Which of 13 crystals that contain sodium had a band gap of 3.40 eV, within 0.30 eV? To find out, we calculated the band gap of one candidate at a time, using LDA in VASP. The following table shows the volume per atom for each candidate, taken from earlier calculations.

| candidate | volume per atom (Å³) |
|---|---|
| Na3Lu (Cu3Au type) | 30.67 |
| NaH (rock salt) | 12.90 |
| NaAl (CsCl type) | 21.76 |
| Na2S (antifluorite) | 21.72 |
| NaHF2 (R-3m) | 10.94 |
| NaAg (rock salt) | 23.96 |
| Na3Hg (I4/mmm) | 25.19 |
| K3Na (Fm-3m) | 55.03 |
| NaH (CsCl type) | 11.86 |
| Na2Au (I4/mcm) | 23.14 |
| NaCl (rock salt) | 20.46 |
| Na3HSe (Pm-3m) | 17.11 |
| NaF (rock salt) | 11.39 |

Our choice was guided by earlier results for crystals that contain sodium. In those, a larger volume per atom had mostly come with a smaller band gap.

The first candidate was NaAl, and its band gap came out as 0.00 eV. The last value was too low, so we looked for a smaller volume per atom. With 10.94 Å³, NaHF2 fit, and it gave 6.87 eV. Using a linear estimate from the last two results, we expected the target at a volume per atom of about 16.41 Å³. Among the remaining candidates, Na3HSe was nearest, at 17.11 Å³. It gave 2.90 eV. A straight line through the last two results put the target at a volume per atom of about 16.33 Å³. Of the candidates left, NaH (rock salt) came nearest (12.90 Å³), and it gave 3.54 eV. This was the crystal we had been looking for, so the search stopped here.